Our goal is a crystal with a longitudinal speed of sound of 3.5 km/s, within 0.2 km/s, chosen from 15 crystals that contain oxygen. The calculations use SevenNet-0 in SevenNet 0.13.0, and we run them for one candidate at a time. The table below lists the volume per atom of each candidate, known from earlier calculations.

| candidate | structure | volume per atom (Å³) |
|---|---|---|
| MgZn3Cd2O6 | P31m | 13.82 |
| Y3ScZrHfO10 | Cm | 15.43 |
| Zn2CdSnO4 | Pm | 14.34 |
| Ba2TiPbO6 | P4/mmm | 14.76 |
| InCuW2O8 | P2 | 12.22 |
| MgSiO3 | C2/m | 10.37 |
| Zn3CdO4 | P-43m | 13.48 |
| SnC2O6 | C2 | 10.42 |
| MgSiO3 | Imm2 | 8.78 |
| ScInCu2O4 | P-3m1 | 13.64 |
| ScInCu2O4 | P2/m | 13.68 |
| Na2Sn2O3 | R-3m | 18.57 |
| LaScAl2O6 | P-3m1 | 12.05 |
| Mg2ZnCd3O6 | Cm | 14.49 |
| TiMnO3 | R-3 | 11.25 |

Let us use what is already known about crystals that contain oxygen. For these crystals, earlier results show that a larger volume per atom mostly comes with a lower longitudinal speed of sound, and this helps us decide which candidate to try. The first candidate is SnC2O6. Its longitudinal speed of sound comes out as 5.2 km/s. Since the value exceeds the target, the next candidate should have a larger volume per atom. The calculation for Zn3CdO4, whose volume per atom is 13.48 Å³, gives 5.3 km/s. The result for Zn3CdO4 does not follow the rule of thumb and moves away from the target. So we should not rely on the volume per atom alone. The search continues. To bring the value down, a crystal with a larger volume per atom is needed. Ba2TiPbO6, with a volume per atom of 14.76 Å³, gives 5.6 km/s. With Ba2TiPbO6, the value went the wrong way, even though the rule of thumb suggested otherwise. This shows that the volume per atom alone does not decide the result. The search goes on. To bring the value down, a crystal with a larger volume per atom is needed. Na2Sn2O3, with a volume per atom of 18.57 Å³, gives 3.4 km/s. Because this result is within the tolerance, this crystal is the one we were looking for.